Search among point defects in crystals that contain tantalum for a chosen substitution energy

Question: which of 8 point defects in crystals that contain tantalum has a substitution energy of 7.9 eV, within 0.2 eV? Method: MACE-MPA-0+D3(BJ) in MACE 0.3.16, one candidate per run.

The changes in volume per atom of the candidates come from earlier calculations. They are as follows.

| candidate | crystal structure | defect | change in volume (%) |
|---|---|---|---|
| TaNbO5 | Pmn2_1 | N-doped, cell of 28 atoms | 0.26 |
| TaAlO4 | I4_1md | Sn-doped, cell of 36 atoms | 2.53 |
| TaAs | I4_1md | Sb-doped, cell of 36 atoms | 1.13 |
| Ta3S5 | P1 | W-doped, cell of 32 atoms | −0.89 |
| TaCuS3 | Pnma | Nb-doped, cell of 40 atoms | −0.14 |
| ScTaSi2O8 | I-4m2 | Sb-doped, cell of 36 atoms | 3.95 |
| YTaO4 | P2_1 | N-doped, cell of 24 atoms | 1.06 |
| TaBO4 | I4_1/amd | Cd-doped, cell of 36 atoms | 4.98 |

For point defects in crystals that contain tantalum, the change in volume per atom and the substitution energy mostly rise together. Earlier results show this. The choice of the next candidate follows it.

The first run is for N-doped TaNbO5. Its substitution energy is 4.1 eV. The result is below the target. The next candidate should have a larger change in volume per atom. Sn-doped TaAlO4, at 2.53 %, gives 4.0 eV. Sn-doped TaAlO4 did not behave as the rule of thumb expects. Its result went further from the target. So the change in volume per atom alone does not decide. To bring the value up, we picked Cd-doped TaBO4, with a larger change in volume per atom of 4.98 %, and obtained 8.0 eV. This crystal is the match. The search took three runs.